Which of the crystals of space group Pmn2_1 has the wanted maximum zone-centre phonon frequency without LO shift

The question is which of 10 crystals of space group Pmn2_1 has a maximum zone-centre phonon frequency without LO shift of 585.17 cm⁻¹, within 30.00 cm⁻¹. We calculate the maximum zone-centre phonon frequency without LO shift one candidate at a time, with PET-OMat-S in UPET.

The table below gives the mean nearest-neighbour distance of the candidates, as found in earlier calculations.

```
candidate,mean nearest-neighbour distance (Å)
CdGeB2C,1.95
HfTiN,2.15
MoSiGe,2.56
NdCoB2,2.07
NiRuGe2,2.43
NiPdGe2,2.44
TiAl2Ni,2.60
FeBiI,2.64
V3O2F4,2.01
Hf2SiPb,2.71
```

For crystals of space group Pmn2_1, earlier results suggest that where the mean nearest-neighbour distance is larger, the maximum zone-centre phonon frequency without LO shift is mostly lower. That points us toward the next candidate. Our first choice is CdGeB2C. The result is 1125.34 cm⁻¹. We are above the target, so we move to a larger mean nearest-neighbour distance and take NiPdGe2 (2.44 Å). The result is 253.42 cm⁻¹. Too low. The next candidate, HfTiN, has a smaller mean nearest-neighbour distance of 2.15 Å and gives 564.36 cm⁻¹. That matches the target of 585.17 cm⁻¹, so this crystal is the one sought.